**Searching among crystals of three elements for a given minimum direct gap**

Among 10 crystals of three elements, the aim is to find one whose minimum direct gap is 5.917 eV, within 0.200 eV. Each candidate is calculated in turn with revPBE using GPAW. All structures used here had previously been relaxed with PBEsol.

The mean atomic mass of each candidate is already known and is listed below:

| candidate | mean atomic mass (u) |
|---|---|
| Si2GeN4 (Imma) | 26.40 |
| LiGaO2 (Pna2_1) | 27.17 |
| Li2TeO4 (Cmcm) | 29.35 |
| Li2PdO2 (Immm) | 30.46 |
| CaZrO3 (P4mm) | 35.86 |
| Li5BrCl4 (Immm) | 25.64 |
| HfSn2O6 (I4/mmm) | 56.88 |
| MgZn2S3 (P3m1) | 41.87 |
| SiCO4 (F-43m) | 17.35 |
| LaAlO3 (P3m1) | 42.78 |

For crystals of three elements, earlier results suggest that the minimum direct gap is mostly smaller where the mean atomic mass is higher. The choice of candidates follows this trend.

The calculation for MgZn2S3, the first candidate, gives 2.483 eV. That is too low, so a crystal with a lower mean atomic mass comes next: SiCO4, whose mean atomic mass is 17.35 u. It gives 6.344 eV. The result is above the target. The next candidate, Li5BrCl4, has a higher mean atomic mass of 25.64 u and gives 5.814 eV. With this result the target is met, and the search among the crystals is complete.